### Selection of a crystal of prescribed change in volume per atom from bromine-doped crystals

Sequential PBEsol calculations in the unnamed plane-wave code are used to identify, among 14 bromine-doped crystals, a crystal with a change in volume per atom of 1.7 % within 0.2 %.

The distance to the site's neighbours of the candidates, known from previous calculations, is listed below.

| candidate | crystal structure | defect | mean distance to neighbours (Å) |
|---|---|---|---|
| GeS2 | I-42d | Br-doped, cell of 48 atoms | 2.50 |
| CaO | rock salt | Br-doped, cell of 32 atoms | 2.64 |
| InCuTe2 | I-42d | Br-doped, cell of 32 atoms | 2.75 |
| ZnInAsTe | R3m | Br-doped, cell of 28 atoms | 2.82 |
| PbO2 | P4_2/mnm | Br-doped, cell of 24 atoms | 2.68 |
| Ga2CdS4 | I-4 | Br-doped, cell of 35 atoms | 2.65 |
| Rb3Cr2Cl9 | P6_3/mmc | Br-doped, cell of 28 atoms | 2.56 |
| Mg2SeS | R3m | Br-doped, cell of 32 atoms | 2.75 |
| Mn2SeS | C2/m | Br-doped, +3.6% biaxial strain in the (11-20) plane, cell of 36 atoms | 2.78 |
| MgS | P6_3mc | Br-doped, cell of 48 atoms | 2.73 |
| MgO2 | Pa-3 | Br-doped, cell of 48 atoms | 2.19 |
| Pb3SeS2 | P-1 | Br-doped, cell of 36 atoms | 3.18 |
| TiO2 | I4_1/amd | Br-doped, cell of 30 atoms | 2.46 |
| CdAg2SnSe2S2 | Fmm2 | Br-doped, cell of 32 atoms | 2.86 |

Earlier results for bromine-doped crystals show that a larger distance to the site's neighbours mostly accompanies a smaller change in volume per atom. This trend guides the choice of candidates. Initial candidate: Br-doped Ga2CdS4, with 2.9 %. The next candidate, Br-doped ZnInAsTe, has a larger distance to the site's neighbours of 2.82 Å, chosen because the last result was too high. Its result is 1.2 %. From a linear fit to the last two results, the target corresponds to a distance to the site's neighbours near 2.77 Å. Br-doped Mn2SeS, at 2.78 Å, is calculated next: 0.6 %. The rule of thumb fails for Br-doped Mn2SeS, showing that distance to the site's neighbours is an incomplete guide. Further candidates are evaluated. To bring the result up, Br-doped PbO2 is calculated next, with a smaller distance to the site's neighbours of 2.68 Å. It gives 6.2 %. This is above the target, so the next candidate has a larger distance to the site's neighbours: Br-doped InCuTe2, with a distance to the site's neighbours of 2.75 Å. It gives 0.5 %. The value falls short of the target. Br-doped MgS, whose distance to the site's neighbours is smaller at 2.73 Å, is calculated next. It gives 1.7 %. This crystal meets the criterion. The search ends after six runs.